Task: among 9 crystals that contain sodium, find one with an elastic constant C11 of 59.5 GPa, within 6.0 GPa. The elastic constant C11 is calculated one candidate at a time with SevenNet-l3i5 in SevenNet. Known from earlier calculations, the formation energy values of the candidates are as follows.

| candidate | structure | formation energy (eV/atom) |
|---|---|---|
| KNaNb2O6 | R3 | -2.423 |
| NaLaSi2O6 | P4/mmm | -2.650 |
| Na4CaCS | P-6m2 | -0.025 |
| Ba6Na2BiSbO12 | R-3 | -2.180 |
| NaBeAs | P6_3/mmc | -0.406 |
| Na2TaNbO6 | P4/m | -2.526 |
| NaLiSe | half-Heusler | -1.118 |
| NaLiS | half-Heusler | -1.147 |
| NaNb2AgO6 | R3 | -2.093 |

Earlier results for crystals that contain sodium show that a higher formation energy mostly goes with a lower elastic constant C11. This guides the choice. The first candidate is Ba6Na2BiSbO12. Its elastic constant C11 comes out as 135.6 GPa. The last result is above the target, so the search moves to a higher formation energy. NaLiSe, with -1.118 eV/atom, gives 49.9 GPa. Joining the last two results by a straight line points to a formation energy of roughly -1.237 eV/atom. NaLiS lies nearest with -1.147 eV/atom and yields 62.8 GPa. With this result, the crystal sought is identified.